Exercise: adjusting the biaxial strain in the (001) plane to set the mean nearest-neighbour distance of Nb2W2Mo (C2/m)

The task is to find the biaxial strain in the (001) plane at which Nb2W2Mo (C2/m) has a mean nearest-neighbour distance of 2.651 Å, within 0.003 Å. The calculations are carried out with LDA in GPAW. Calculations can only be run at the following settings: -3, -2, -1 and 0 %.

We start at 0 %, which gives 2.692 Å. Our value is too high. It is known that stretching a crystal usually moves its atoms apart, so the search continues with -2 %. This gives 2.649 Å. That is within the tolerance, so the search finishes after two runs. For exactly 2.651 Å, interpolation between the runs gives about -1.91 %.